The target is a minimum direct gap of 3.491 eV for HfTiGe2O8 (C2/m), to within 0.004 eV. The setting varied is biaxial strain in the (010) plane, and each run uses GLLB-SC in GPAW. Structural relaxation preceded these calculations and was done with r2SCAN. The data cover the settings -2, -1, 0, +1 and +2 % and no others.

A first calculation at 0 % returns 3.518 eV. This is too high. A single run does not show which way to go, so a second run is made at +1 %. It gives 3.490 eV. The search is complete after two runs, since the result lies within the tolerance.